For AlAs (zinc blende), the aim is a phonon-limited electron mobility at 300 K of 433 cm²/(V s) within 3 cm²/(V s). The biaxial strain in the (110) plane is varied, and each setting is calculated with PBEsol in Quantum ESPRESSO 7.5. For the mobility, the bands were fitted to HSE06 in VASP, and the electron–phonon couplings come from a GGA in Quantum ESPRESSO. Only the settings -0.75, 0, +0.75 and +1.5 % were available for the runs.

The initial setting is 0 %, and it gives 457 cm²/(V s). Because the value lies above the target and the direction is not yet known, we add a run at +1.5 %. It yields 411 cm²/(V s).

A straight line through the last two runs reaches the target at about +0.78 %. The nearest available setting is +0.75 %, which gives 434 cm²/(V s). The result is close enough to the target of 433 cm²/(V s), and the search stops after three runs.